# Finding the pressure that gives Zn2CdHgS4 (P3m1) a chosen band gap

Using VASP with PBE, we search for the pressure giving Zn2CdHgS4 (P3m1) a band gap of 0.786 eV, within 0.010 eV. Only the settings 0, 2, 4, 6 and 8 GPa are available for runs.

First, at 0 GPa: 0.674 eV.

Starting from an extreme setting left just one direction open once the first value proved too low. Next in line is 2 GPa, which yields 0.738 eV.

From a straight line through the two latest results, the target should lie near 3.5 GPa. The closest setting, 4 GPa, gives 0.790 eV.

Since this falls within the tolerance, no further run is needed.